## Choice of the biaxial strain in the (0001) plane for a given mean nearest-neighbour distance of WSe2 (P6_3/mmc)

This section finds the biaxial strain in the (0001) plane that gives WSe2 (P6_3/mmc) a mean nearest-neighbour distance of 2.532 Å. The tolerance is 0.001 Å. PBE+D3(BJ) calculations in VASP are used. The available settings are -2.25, -1.5, -0.75 and 0 %. No other settings can be run.

A first calculation at −2.25 % yields 2.524 Å.

The value so far is too low. Since stretching a crystal usually moves its atoms apart, the next setting is −0.75 %. It gives 2.532 Å.

The result meets the target of 2.532 Å within the tolerance. The search ends after two runs.